## Shear modulus of crystals that contain silver: screening for a target value

Which of 9 crystals that contain silver has a shear modulus of 33.5 GPa, within 0.7 GPa? The shear modulus is calculated with PBEsol in VASP, one candidate at a time. From earlier calculations, the formation energy is available for every candidate. These values are tabulated below.

\begin{tabular}{lrr}
\hline
candidate & structure & formation energy (eV/atom) \\
\hline
InAgHg2Te4 & I-42m & -0.184 \\
InAgSe2 & R-3m & -0.326 \\
YAg3B & Pm-3m & 0.073 \\
ScInAg2 & Heusler & -0.359 \\
Cs2AgAsCl6 & P4/mmm & -1.229 \\
Mg3Ag2Te4 & P-43m & -0.528 \\
InAgSe2 & P-4m2 & -0.360 \\
AlAgSeS & I2\_12\_12\_1 & -0.663 \\
ZnAg2SnS4 & I-42m & -0.379 \\
\hline
\end{tabular}

In earlier results for crystals that contain silver, the shear modulus is mostly higher where the formation energy is higher. This was taken as a guide for the search among crystals that contain silver.

1. Mg3Ag2Te4 is calculated first: 10.6 GPa.
2. Too low. Next is YAg3B, whose formation energy is higher (0.073 eV/atom). Result: 33.8 GPa.

With this result the search ends, since this crystal is the one being looked for.